Goal: a density of 7.5 g/cm³, within 0.2 g/cm³, among 12 crystals that contain nitrogen. Method: SevenNet-l3i5 in SevenNet, applied to one candidate after another.

The mean atomic mass is available for all candidates:

```
candidate,structure,mean atomic mass (u)
Ti2InN,R3m,56.1
Zr2Hf3B4N,R3m,77.5
Y3Sc2AlN6,P2/m,39.0
ScAlGa2N4,Pm,33.4
Zr2VMo2N5,R3m,49.5
Cr3InN4,Pm-3m,40.9
ScGaInN3,Cm,45.3
HfSi3Pb2N8,Pm,56.4
BC2N,Pmm2,12.2
MgSiN2,I-42d,20.1
ZrWMo2N4,P-3m1,65.4
NbMo7N8,P3m1,54.8
```

Earlier results for crystals that contain nitrogen show a trend. Those with a higher mean atomic mass mostly have a higher density. We use this to guide the choice.

We calculate Cr3InN4 first. Its density is 6.7 g/cm³. The last result is too low. So the next candidate has a higher mean atomic mass: Zr2VMo2N5, at 49.5 u. It gives 7.6 g/cm³. This is the crystal we were looking for. Its result matches the target, 7.5 g/cm³.